### Finding the strain along [001] under uniaxial stress that sets the volume per atom of Al2CuAg (Cm)

The target is a volume per atom of 15.308 Å³ for Al2CuAg (Cm), with a tolerance of 0.005 Å³. The strain along [001] under uniaxial stress is varied, and each setting is calculated with PET-OMat-S in UPET. Only the values -0.8, 0, +0.8 and +1.6 % can be sampled in the calculations.

The starting point is 0 %. It gives 15.253 Å³. The last value was too low. It is known that stretching a crystal usually gives it more volume. This points to +0.8 % as the next setting. The run gave 15.281 Å³.

From a straight line through the last two points, the target lies at about +1.57 %. The run at +1.6 % gives 15.311 Å³. The value is within the tolerance. No further runs are needed. The search took three runs.